Among 13 crystals of space group Pm, one is wanted with a density of 9.04 g/cm³, give or take 0.10 g/cm³. The density comes from PET-OMAD-S calculations in UPET 0.3.1, run for one candidate at a time. For every candidate, the mean atomic mass is known in advance. Here it is:

```
candidate	mean atomic mass (u)
HfTiSi4N8	32.2
Sc4Ga3PN8	33.3
Ge2SiN4	32.8
Li6WSiO8	23.8
Sc2Al3Ga3N8	30.8
Ti3WSi4	55.0
WMoSn2O10	48.4
AlGa2InP4	50.6
MgZnO2	30.4
SbP3	53.7
Al6AsP5	32.6
ZrTi3Si2Ge2	54.5
Hg6Sn2TeSe7	132.6
```

Earlier results for crystals of space group Pm show that those with a higher mean atomic mass mostly have a higher density, which helps guide the choice.

1. Starting with Sc2Al3Ga3N8, the calculation gives 4.36 g/cm³.
2. That is too low, so the next candidate has a higher mean atomic mass: Ti3WSi4, with 55.0 u. It gives 6.41 g/cm³.
3. Since the result is below the target, a crystal with a higher mean atomic mass comes next. Hg6Sn2TeSe7, at 132.6 u, gives 9.10 g/cm³.

That is close enough to 9.04 g/cm³, which makes this the crystal the search was after.